Target: an effective hole mass of 1.4 mₑ, within 0.1 mₑ. Candidates: 9 crystals of two elements. Each is calculated in turn with rSCAN in Quantum ESPRESSO 7.5. The structures used here are r2SCAN relaxations.

Earlier calculations give the band gap of each candidate:

| candidate | structure | band gap (eV) |
|---|---|---|
| SrO2 | I4/mmm | 3.477 |
| Li3N | P6_3/mmc | 1.757 |
| SiC | wurtzite | 2.692 |
| Li3P | P6_3/mmc | 1.042 |
| ZnS | wurtzite | 2.706 |
| KBr | rock salt | 4.875 |
| CaO | rock salt | 4.243 |
| SrO | rock salt | 3.810 |
| AgI | zinc blende | 1.730 |

For crystals of two elements, earlier results link a larger band gap to a larger effective hole mass in most cases, which helps pick the next candidate.

First: Li3N. Result: 1.2 mₑ. The last result is too low. A larger band gap points to SiC (2.692 eV), which gives 0.7 mₑ. SiC goes against the rule of thumb: its result lies further from the target. The band gap alone does not decide. The search goes on. Since the value is too low, CaO is tried next for its larger band gap of 4.243 eV. It gives 0.9 mₑ. Below the target. KBr has a larger band gap, 4.875 eV, and gives 1.4 mₑ. A match. Search finished after four runs.